# FeTe2 (Pnnm): finding the right share of Te replaced by Se for a target mean nearest-neighbour distance

This search looks for the share of Te replaced by Se that brings the mean nearest-neighbour distance of FeTe2 (Pnnm) to 2.36 Å (tolerance 0.01 Å). Calculations use PBEsol in the unnamed plane-wave code. The available settings are limited to 0, 25, 50, 75 and 100 %, and the answer must be sought among these.

At 0 % the first run comes out at 2.52 Å. Since the first run already used an extreme setting and its value was too high, the search can only move one way. 50 % is next and gives 2.41 Å.

A straight line through the last two runs hits the target at about 73 %. The nearest available setting is 75 %, which gives 2.36 Å. That matches 2.36 Å within the tolerance. Search finished.